This section records a search among 12 crystals of four elements for one with a maximum zone-centre phonon frequency without LO shift of 156.9 cm⁻¹, with a tolerance of 30.0 cm⁻¹. Candidates are calculated one after another with rVV10 using the unnamed code. The table below gives the known mean atomic mass of each candidate.

| candidate | mean atomic mass (u) |
|---|---|
| InGeSb3S7 (P3m1) | 64.76 |
| In2GeSb2Te7 (P3m1) | 119.92 |
| TiSnSe2S2 (P3m1) | 64.77 |
| AlBCS (P3m1) | 20.47 |
| GeSnSeS3 (P3m1) | 61.08 |
| NbReMo2S8 (P-6m2) | 60.62 |
| ZrTiP2Cl2 (Pm) | 45.32 |
| AlGa2B2N5 (Imm2) | 25.81 |
| H2SeC4N (P2_1/c) | 17.88 |
| SnBiSbS4 (R3m) | 82.53 |
| ReWTeS3 (P2_1/m) | 98.97 |
| ScGe2SbS5 (P3m1) | 52.48 |

For crystals of four elements, previous results indicate that the mean atomic mass and the maximum zone-centre phonon frequency without LO shift tend to move in opposite directions, a higher mean atomic mass mostly accompanying a lower maximum zone-centre phonon frequency without LO shift. The next candidate is chosen with this in mind. The first calculation, for SnBiSbS4, yields 250.2 cm⁻¹. The result is above the target, which points to a crystal with a higher mean atomic mass. ReWTeS3, whose mean atomic mass is 98.97 u, gives 383.5 cm⁻¹. The result for ReWTeS3 moved away from the target, against the rule of thumb, so mean atomic mass is not all that counts. The search continues. Since the result exceeds the target, In2GeSb2Te7 is chosen next for its higher mean atomic mass of 119.92 u. Its value is 156.0 cm⁻¹. This crystal matches the target within the tolerance and is the one sought.